# Finding the strain along a shortest lattice vector under uniaxial stress that gives GeBi2Te4 (single layer) a chosen film height

At which strain along a shortest lattice vector under uniaxial stress does the film height of GeBi2Te4 (single layer) reach 11.005 Å, to within 0.010 Å? We answer this with PET-OMAD-S calculations in UPET. We can run the calculations at -1, 0, +1 and +2 %, and at no other settings.

Starting at -1 %, we get 11.114 Å. An extreme setting was used first, and the result was too high. The remaining candidates all lie on one side of it. Next is 0 %, with a result of 11.070 Å. Still short of the target, so we move on to +1 %, which gives 11.027 Å. We are closer, but not there yet. Going further, to +2 %, gives 10.979 Å. No setting meets the target of 11.005 Å. The neighbouring settings +1 % and +2 % give results on either side of it, but neither falls within the tolerance. The closer one is +1 %, with 11.027 Å. A straight line between the two results reaches the target at about +1.5 %.